### Finding the biaxial strain in the (0001) plane that gives PtSe2 (CdI2 type) a set density

GPAW 26.7.0 calculations with PBE+D3(BJ) guide the search. The target is a density of 9.898 g/cm³ for PtSe2 (CdI2 type), within 0.008 g/cm³. We vary the biaxial strain in the (0001) plane. We can run the calculation only at 0, +0.8, +1.6 and +2.4 %.

The search starts at +0.8 %, with a result of 9.848 g/cm³.

Physics points the way here: stretching a crystal usually lowers its density. With the value too low, we pick 0 %. The result is 9.897 g/cm³.

The result is within the tolerance, so no further run is needed.